To find a volume per atom of 18.353 Å³, within 0.500 Å³, among 11 crystals that contain lanthanum, I ran PBEsol calculations in VASP 6.6.1 for one candidate after another.

The mean atomic mass is already known for all candidates:

```
candidate   structure  mean atomic mass (u)
LaNiPS         P4/nmm                 65.16
NaLaTaFeO6      F-43m                 49.47
LaAl2BiO6      P4/nbm                 49.78
LaYMgO4          Aem2                 45.16
LaCrTeO6        P-31m                 46.06
La2VZnO6       P4/mmm                 49.01
CaLa2TiO6         R-3                 46.18
Cs2NaLaCl6     P4/mmm                 64.04
LiLa3Au2O6       C2/m                 76.13
LaLuMgSe4        I4mm                 93.44
LaYN2          P4/mmm                 63.96
```

Among crystals that contain lanthanum, a higher mean atomic mass has generally gone together with a larger volume per atom in earlier results. The selection here is guided accordingly.

The first candidate is NaLaTaFeO6, with a calculated volume per atom of 11.314 Å³.

Since the result is below the target, I chose a crystal with a higher mean atomic mass, namely LaNiPS (65.16 u), which gave 18.104 Å³.

This crystal is therefore the one that was sought.